To find a crystal with a density of 6.796 g/cm³ (within 0.400 g/cm³) among 15 crystals of two elements, I ran r2SCAN calculations in the unnamed code, one candidate after another.

The mean atomic mass of every candidate is already known and is listed below.

| candidate | mean atomic mass (u) |
|---|---|
| YS (rock salt) | 60 |
| AlAs (rock salt) | 51 |
| Cu2C (antifluorite) | 46 |
| BaS (rock salt) | 85 |
| TiPd2 (Immm) | 87 |
| SnTe (rock salt) | 123 |
| Au2Sn (I4/mmm) | 171 |
| HfSe2 (P4_2/nmc) | 112 |
| Ta3Mo (Fm-3m) | 160 |
| Mn3Pt (P6_3/mmc) | 90 |
| NiSi (rock salt) | 43 |
| CaO (rock salt) | 28 |
| TaAu (P4/mmm) | 189 |
| La2O3 (P-3m1) | 65 |
| NiSi (Pnma) | 43 |

Within crystals of two elements, earlier results point to a higher density for those with a higher mean atomic mass in most cases, so I used that as a guide.

First up was Au2Sn, at 14.111 g/cm³.

With the result too high, I turned to Mn3Pt, which has a lower mean atomic mass (90 u), and obtained 12.824 g/cm³.

Being above the target, this pointed towards a lower mean atomic mass, so I took CaO next, with a mean atomic mass of 28 u, and got 3.379 g/cm³.

A linear estimate based on the last two runs points to a mean atomic mass of about 50 u, so I took AlAs, whose mean atomic mass of 51 u is the nearest remaining. It gave 4.653 g/cm³.

Going by a straight line through the last two results, the target should lie at a mean atomic mass near 90 u. I chose TiPd2 (87 u), the closest of those not yet tried, and got 9.509 g/cm³.

A straight line through the last two results puts the target at a mean atomic mass of about 67 u. Of those left, La2O3 comes nearest with 65 u, and it gave 6.585 g/cm³.

With 6.585 g/cm³, La2O3 is within range of 6.796 g/cm³, which ended the search after six runs.